## Tuning the volume per atom of Co2Pd (CdI2 type) by strain along [0001] under uniaxial stress

At which strain along [0001] under uniaxial stress does the volume per atom of Co2Pd (CdI2 type) reach 12.545 Å³, within 0.010 Å³? Calculations with PBE in VASP 6.6.1 answer this. Calculations can be done at -1.5, -0.75, 0, +0.75 and +1.5 % and at no other setting.

The search begins at 0 %, with a result of 12.572 Å³. It is known that stretching a crystal usually gives it more volume. With the current value too high, the search continues at −1.5 %, which yields 12.479 Å³. A linear estimate from the last two runs puts the target at about −0.44 %. The nearest available setting, −0.75 %, gives 12.524 Å³. Since −0.75 % and 0 % are neighbours and their results bracket 12.545 Å³ without either falling within the tolerance, the search stops here. Of the two, −0.75 % is closer, at 12.524 Å³, and a straight line between them meets the target at about −0.42 %.